## Screening crystals of space group P2_1/m for a prescribed band gap

A crystal with a band gap of 3.2 eV within 0.1 eV is sought among 11 crystals of space group P2_1/m. The calculations, performed one candidate at a time, employ PBE in Quantum ESPRESSO. For each candidate, the mean nearest-neighbour distance has been determined in earlier calculations. These values are collected below.

| candidate | mean nearest-neighbour distance (Å) |
|---|---|
| LaAsO3 | 1.96 |
| Sn3S2 | 2.70 |
| ZrTiSe4 | 2.63 |
| LaYO3 | 2.29 |
| Sn3Se2 | 2.85 |
| HfTiSe4 | 2.63 |
| ZrTiO4 | 1.98 |
| Sn3Te2 | 3.09 |
| Ti2SiC | 2.17 |
| PbSO3 | 1.76 |
| Zr2CoP | 2.49 |

Among crystals of space group P2_1/m, previous calculations indicate that a larger mean nearest-neighbour distance generally accompanies a smaller band gap, and the selection is made accordingly. We begin with Zr2CoP, for which the band gap comes out as 0.0 eV. The value lies below the target. The next candidate, PbSO3, has a smaller mean nearest-neighbour distance of 1.76 Å and gives 3.2 eV. Accordingly, this is the crystal in question, and the search ends here.